The task is to find the biaxial strain in the (001) plane at which Co2Pd (Immm) has a density of states near the Fermi level of 1.077 states/eV per atom. A deviation of 0.006 states/eV per atom is allowed. Each run uses PBEsol in VASP. The runs are limited to -3, -1.5, 0, +1.5 and +3 %.

We start at 0 %. The result is 1.108 states/eV per atom. The result is above the target. We do not yet know the direction. A second run at +3 % gives 1.177 states/eV per atom.

A straight line through the last two runs reaches the target at about -1.3 %. The nearest available setting is -1.5 %. It gives 1.076 states/eV per atom. The tolerance is met. The search took three runs in total.